At which biaxial strain in the (001) plane does the volume per atom of TaNbO5 (Pm) come to 14.448 Å³, within 0.020 Å³? The question was answered with PET-OMat-S calculations carried out in UPET 0.3.1. Runs are available at 0, +0.8, +1.6 and +2.4 % and at no other settings, which means the setting in question can only be one of these.

The search begins at 0 %, where the result is 14.287 Å³.

It is known that stretching a crystal usually gives it more volume. With the current value too low, this pointed the search toward +0.8 %, and the run there gave 14.437 Å³. Since the value is within the tolerance, the search ends at this run, having used two runs in total.